Selecting from point defects in crystals that contain magnesium by maximum gap near the Fermi level

Of 12 point defects in crystals that contain magnesium, one was sought with a maximum gap near the Fermi level of 0.454 eV, within 0.080 eV. The maximum gap near the Fermi level was calculated candidate by candidate, using r2SCAN+D4 in the unnamed plane-wave code. For each candidate the change in volume per atom had been calculated before. The table gives these values.

```
candidate    crystal structure                      defect  change in volume (%)
Mg2SiO4                  P-3m1   F-doped, cell of 42 atoms                  1.84
Mg2BiAsO6                 Cmcm   S-doped, cell of 40 atoms                  3.39
MgSe               zinc blende  Bi-doped, cell of 54 atoms                  1.36
MgSiP2                   I-42d  Ga-doped, cell of 64 atoms                  0.41
MgZnCd2S4                   Pm                    6.25% Cl                  1.70
MgZn4Te2Se3                 Cm                    6.67% As                 -0.13
Mg2ZnO3                  P-3m1  Cu-doped, cell of 54 atoms                 -0.10
MgZn3O4                   P3m1   N-doped, cell of 32 atoms                  0.20
Mg2Si2AsP3                  C2                     16.7% S                  1.38
Mg2Zn3S5                   R3m  Sb-doped, cell of 40 atoms                  1.61
MgZnH4O4                  C2/m  Ga-doped, cell of 40 atoms                  4.80
Mg2Si             antifluorite  Ag-doped, cell of 48 atoms                 -0.42
```

Guide for the choice: in earlier results for point defects in crystals that contain magnesium, those with a larger change in volume per atom mostly also had a larger maximum gap near the Fermi level.

The search began with Sb-doped Mg2Zn3S5. Result: 1.294 eV. Since the value was too high, the next candidate needed a smaller change in volume per atom. N-doped MgZn3O4, at 0.20 %, was run and gave 1.065 eV. Result too high. Moved to a smaller change in volume per atom with Ag-doped Mg2Si (-0.42 %): 0.463 eV. The value fell within the tolerance, so the search ended with this crystal.